Finding the strain along [001] under uniaxial stress that sets the transverse strain of ScTaSi2O8 (I-4m2)

At which strain along [001] under uniaxial stress does the transverse strain of ScTaSi2O8 (I-4m2) reach 0.258 %, within 0.060 %? Calculations with MACE-MPA-0+D3(BJ) in MACE answer this. Only the values -2, -1, +1 and +2 % can be sampled in the calculations.

The starting point is −2 %. It gives 0.597 %.

The value is too high at this point. We moved to −1 %, since a crystal that is stretched in one direction usually shrinks across it. The new value is 0.295 %.

The result is within the tolerance, so the search stops. In total we made two runs.